### Searching among crystals of space group F-43m that contain palladium for a crystal with a target heat capacity at 300 K

Target: a heat capacity at 300 K of 22.0 J/(K·mol of atoms), within 0.1 J/(K·mol of atoms), among 8 crystals of space group F-43m that contain palladium. Method: PET-OMAD-S in UPET, one candidate per run.

Known values of the mean atomic mass for the candidates are as follows.

| candidate | mean atomic mass (u) |
|---|---|
| LiMgPdSn | 64.1 |
| LiMgCdPd | 62.5 |
| MgCuPdSn | 78.2 |
| Li2InPd | 58.8 |
| Li2GaPd | 47.5 |
| MgAgPdSn | 89.3 |
| Be5Pd | 25.2 |
| Li2PdSb | 60.5 |

In earlier results for crystals of space group F-43m that contain palladium, those with a higher mean atomic mass mostly also had a higher heat capacity at 300 K. This trend is used to decide which candidate to try next.

1. We start with LiMgCdPd. Its heat capacity at 300 K comes out as 23.7 J/(K·mol of atoms).
2. Because the last result exceeds the target, Li2GaPd is taken next for its lower mean atomic mass of 47.5 u. Its result is 22.5 J/(K·mol of atoms).
3. The result lies above the target, which points to a lower mean atomic mass. The next candidate is Be5Pd, with 25.2 u, and it gives 17.7 J/(K·mol of atoms).

The search is concluded at this step. Given the rule that guided it and the values obtained, the mean atomic mass sought lies between 25.2 u and 47.5 u. Among the candidates that have not been tried, there is none in this range. For comparison, the closest result was that of Li2GaPd, at 22.5 J/(K·mol of atoms), after three runs in total.